The question considered here is which biaxial strain in the (001) plane brings the mean nearest-neighbour distance of Ca2CuCl2O2 (I4/mmm) to 2.301 Å, to within 0.001 Å. It is answered by calculations in UPET with PET-OMAD-S. Runs were possible at -1, 0, +1 and +2 % only, and the discussion below is confined to these settings.

At 0 %, the initial calculation yields a value of 2.304 Å. At -1 %, the calculation gives 2.301 Å. This setting was selected because the preceding value was too high and because stretching a crystal usually moves its atoms apart. This is sufficiently close to the target value of 2.301 Å, and the search ends here.